This part concerns Sb2Se3 (single layer). Using PBEsol calculations in GPAW, I search for the share of Se replaced by Te at which its lattice parameter a is 4.15 Å, give or take 0.01 Å. I can only run calculations at the following settings: 0, 33.3, 66.7, 83.3 and 100 %.

My first calculation was at 100 %. The result is 4.21 Å. Since the first value, taken at one end of the available settings, was too high, the remaining candidates all lie on a single side. Next comes 83.3 %, and it gives 4.18 Å. From a straight line through the two most recent points, the target should be near 67 %. Running at 66.7 %, the closest available setting, gives 4.15 Å. Since this is within the tolerance, no further runs were needed.